The question was which of 11 films that contain hafnium came to a density of states near the Fermi level of 0.507 states/eV per atom, within 0.020 states/eV per atom. Candidates were calculated one after the other with PBEsol in Quantum ESPRESSO 7.5.

Known from previous calculations, the mean nearest-neighbour distance of the candidates was as follows.

| candidate | crystal structure | film | mean nearest-neighbour distance (Å) |
|---|---|---|---|
| Hf5Se3O2(11-20) | – | 9 Å, O at the surface | 2.389 |
| HfAs(11-20) | P6_3/mmc | 5.6 Å | 2.563 |
| HfTiCu2Ge2(100) | I4mm | 7.4 Å | 2.540 |
| Sc5Hf2B14(11-20) | – | 11 Å, Hf at the surface | 2.000 |
| HfTa2C3(110) | I4/mmm | 6.7 Å | 2.166 |
| HfTiCrN3(110) | I4mm | 8.6 Å | 2.020 |
| Hf2NiRu(110) | P4/mmm | 6.7 Å | 2.666 |
| Hf2Ge(101) | I4/mcm | 10.2 Å | 2.737 |
| HfTi2N3(001) | Immm | 13.7 Å | 2.099 |
| Zr3Hf2C2N3(010) | Immm | 6.8 Å | 2.223 |
| HfTi5N6(100) | C2/m | 13.6 Å | 2.053 |

For films that contain hafnium, earlier results showed mean nearest-neighbour distance and density of states near the Fermi level rising together: where the mean nearest-neighbour distance was larger, the density of states near the Fermi level was mostly higher as well. The candidates were chosen accordingly.

The search began with Hf2NiRu(110). Result: 0.675 states/eV per atom.

Result too high. Moved to a smaller mean nearest-neighbour distance with Hf5Se3O2(11-20) (2.389 Å): 0.548 states/eV per atom.

Linear estimate from the last two results: target at a mean nearest-neighbour distance of about 2.300 Å. Closest remaining candidate was Zr3Hf2C2N3(010) (2.223 Å). Result: 0.242 states/eV per atom.

Stopped the search after three runs. The results and the search rule placed the mean nearest-neighbour distance of the wanted crystal between 2.223 Å and 2.389 Å. No remaining candidate had a mean nearest-neighbour distance in that range. The closest was Hf5Se3O2(11-20), with 0.548 states/eV per atom.